# Finding the pressure that gives ZnSiN2 (P3m1) a chosen density

My aim was to find the pressure for which the density of ZnSiN2 (P3m1) comes to 4.799 g/cm³ with an accuracy of 0.008 g/cm³. I did this with PBE in GPAW. I could only run the calculations at 0, 1.5, 3, 4.5 and 6 GPa.

At 0 GPa, where I began, the value came out as 4.675 g/cm³.

Because pressure raises the density, and my value was too low, I tried 1.5 GPa next and obtained 4.716 g/cm³.

Using the last two runs for a linear estimate, I expected the target at roughly 4.5 GPa. At 4.5 GPa, the closest setting I had, the result was 4.795 g/cm³.

Because this result is within the tolerance of the target, I did not need any further runs.